Search over thickness of a hydrogen-capped film with (111) faces for a target minimum direct gap in Ge (diamond)

The aim is to find the thickness of a hydrogen-capped film with (111) faces that brings the minimum direct gap of Ge (diamond) to 0.275 eV, within 0.010 eV. We answer this with PBEsol in GPAW 26.7.0. The available settings are limited to 9.9, 13.1, 16.4 and 19.7 Å.

We start at 9.9 Å and obtain 0.449 eV.

The result at the extreme setting exceeds the target, which leaves settings on a single side. Of these, 16.4 Å is the next to run, and it returns 0.272 eV.

The result meets the target of 0.275 eV within the tolerance, so the search stops after two runs.